It is to be found which of 14 crystals of space group R3m reaches a minimum direct gap of 2.61 eV to within 0.10 eV. For this, LDA calculations in VASP are run on one candidate at a time. The following table lists the formation energy of the candidates, taken from earlier calculations.

| candidate | formation energy (eV/atom) |
|---|---|
| Al3InSb4 | −0.115 |
| CdPbSe2 | −0.355 |
| InBN2 | −0.156 |
| Cd5Te4S | −0.391 |
| Al2AsP | −0.529 |
| GaAlSb2 | −0.125 |
| In4TeSe2S | −0.434 |
| Al2CS | −0.511 |
| Cs2Al2Br3F3 | −2.276 |
| Al3Ga2As5 | −0.406 |
| Sc2AlGa2N5 | −1.356 |
| TiSiC2 | −0.071 |
| RbKIBr | −1.868 |
| MgZn3PbS5 | −0.858 |

In choosing candidates, use is made of earlier results for crystals of space group R3m, in which a smaller minimum direct gap was mostly found where the formation energy was higher.

A first calculation was made for Al2CS, giving 1.67 eV. Since the result was too low, Sc2AlGa2N5 was chosen next for its lower formation energy of −1.356 eV/atom. A value of 1.27 eV was obtained. With Sc2AlGa2N5, the result moved in the wrong direction, contrary to the rule of thumb. The formation energy alone is evidently not decisive, and the search was carried on. To bring the result up, a candidate with a lower formation energy is needed. The next calculation is for Cs2Al2Br3F3, with a formation energy of −2.276 eV/atom, and gives 2.66 eV. The target of 2.61 eV is met by this crystal, so the search is ended here.